We have 12 crystals that contain molybdenum, and we want the one whose elastic constant C11 comes to 555.64 GPa, give or take 10.00 GPa. Each candidate gets its own PBEsol calculation in VASP.

We start from what earlier calculations tell us about the volume per atom of each candidate:

```
candidate    structure  volume per atom (Å³)
Ba2ZnMoO6        Fm-3m                  13.2
Mo2AsP           P-6m2                  15.0
VMoC              P3m1                  11.4
Ti2RuMo2        I4/mmm                  14.8
HfMoC2          P4/mmm                  11.1
TaNbMo2         P4/mmm                  16.3
TiMoN2        P6_3/mmc                   9.6
WMo2            I4/mmm                  15.5
HfMo2C3          P-3m1                  10.7
Ta2VMoC2          P3m1                  12.6
ZrMo2      cubic Laves                  17.8
W2MoSi6         I4/mmm                  13.4
```

To choose the next candidate, we lean on earlier results for crystals that contain molybdenum, which show that those with a larger volume per atom mostly have a lower elastic constant C11. Starting with TaNbMo2, the elastic constant C11 is 414.89 GPa. With the value below the target, W2MoSi6 is tried next for its smaller volume per atom of 13.4 Å³. The result is 432.49 GPa. This is below the target. The next crystal is HfMo2C3, whose volume per atom of 10.7 Å³ is smaller. It gives 557.09 GPa. That matches the target of 555.64 GPa, and we can stop after three runs.